Among 12 crystals of four elements, one with an effective hole mass of 0.32 mₑ is sought. The tolerance is 0.04 mₑ. Candidates are calculated one after the other with PBE+D3 in VASP. The table below shows the band gap for each candidate. These values come from earlier calculations.

| candidate | band gap (eV) |
|---|---|
| LaIn2BiO6 (P-3m1) | 1.50 |
| Al4TeSe2S (P3m1) | 0.86 |
| Cs2Sn2Br3Cl3 (Pmmm) | 0.51 |
| Al4Te2SeS (P3m1) | 1.02 |
| CaBe2AsP (C2/m) | 0.56 |
| Al3Ga2InP6 (P31m) | 1.54 |
| Cs2Sn2Br3Cl3 (P4mm) | 0.54 |
| Ga4TeSeS2 (P3m1) | 0.38 |
| Li2GePbS4 (I-4) | 1.24 |
| ZnBe3SeS3 (R3m) | 1.50 |
| Cs2BaPbCl6 (P4/mmm) | 2.79 |
| Ga4TeSe2S (P3m1) | 0.60 |

Among crystals of four elements, a larger band gap mostly goes with a larger effective hole mass. Earlier results show this. The choice of candidate follows from it.

The first candidate is Cs2BaPbCl6. Its effective hole mass comes out at 0.37 mₑ. The result is too high. Next comes Al3Ga2InP6, with a smaller band gap of 1.54 eV. Its value is 0.31 mₑ. That is the crystal looked for. No further candidates are needed.